TaW2Mo (P2/m): the mean nearest-neighbour distance as a function of the biaxial strain in the (001) plane

The task is to determine the biaxial strain in the (001) plane that brings the mean nearest-neighbour distance of TaW2Mo (P2/m) to 2.7222 Å ± 0.0020 Å, by calculations with PBEsol in VASP 6.6.1. Runs can be performed at 0, +0.75, +1.5 and +2.25 % and at no other settings.

A first calculation at 0 % yields 2.7390 Å.
A value too high at the extreme setting leaves settings on one side only. Of these, +1.5 % comes next. Its result is 2.7092 Å.
A straight line through the last two runs reaches the target at about +0.85 %. The nearest available setting is +0.75 %, which gives 2.7236 Å.
This is within the tolerance, and the search ends.